Transverse speed of sound across crystals of space group I4/mcm

Which of 12 crystals of space group I4/mcm gives a transverse speed of sound of 2.020 km/s? We accept results within 0.050 km/s. Calculations use MACE-MPA-0 in MACE, one candidate at a time.

The table below shows the mean nearest-neighbour distance for each candidate. These values come from earlier calculations.

```
candidate,mean nearest-neighbour distance (Å)
KInS2,2.741
Ba3AlO5,2.217
In2Ni,2.736
CsInS2,2.786
Th2AlH4,2.235
Ba5Si3,3.210
Ca3TiO5,2.088
Th2Pd,3.069
InTlTe2,3.063
Nb2Ni,2.593
CuIr2,2.421
NiMo2,2.481
```

Among crystals of space group I4/mcm, a larger mean nearest-neighbour distance mostly goes with a lower transverse speed of sound. This comes from earlier results. It helps us pick the next candidate. The first candidate is Th2Pd. Its transverse speed of sound comes out as 1.473 km/s. Too low. We move to a smaller mean nearest-neighbour distance and try KInS2 (2.741 Å). The result is 2.023 km/s. This crystal meets the target of 2.020 km/s within the tolerance. We stop here, after two runs.